# The density of BaCeO2F2 (R3m) as a function of biaxial strain in the (10-10) plane

At which biaxial strain in the (10-10) plane does the density of BaCeO2F2 (R3m) come to 5.656 g/cm³, within 0.004 g/cm³? I answered this with PBE calculations in VASP. The available settings are -1, -0.5, 0, +0.5 and +1 %. No runs are possible between or beyond these values.

The first run, at 0 %, gave 5.680 g/cm³.
The value so far is too high. Since stretching a crystal usually lowers its density, I moved to +1 %, which gave 5.635 g/cm³.
A straight line through the last two runs reaches the target at about +0.53 %. The nearest setting available is +0.5 %, and it gave 5.658 g/cm³.
Since this lies within the tolerance, no further runs were needed. The search took three runs in total.